NbP (NiAs type): finding the share of P replaced by O that gives a wanted distance to the site's neighbours

This entry tracks a search for the share of P replaced by O that brings the distance to the site's neighbours of NbP (NiAs type) to 2.499 Å, within 0.009 Å, using PBEsol calculations in VASP. Calculations are available only at the following settings: 0, 5.56, 12.5 and 25 %.

A first calculation at 12.5 % yields 2.466 Å. The result lies below the target. To learn which way to move, a second run was made at 25 %, and it gives 2.353 Å.

From the last two runs, a linear estimate places the target at about 8.8 %. At 5.56 %, the closest available setting, the result is 2.479 Å. A straight-line estimate through the last two runs lands at about 2.5 %. Since 0 % is the nearest available setting, that was run next, giving 2.523 Å. The search ends without a match. Settings 0 % and 5.56 % sit next to each other and bracket the target of 2.499 Å, yet both miss it by more than the tolerance. Of the two, 5.56 % comes closest at 2.479 Å, and linear interpolation puts the target at roughly 3.0 %.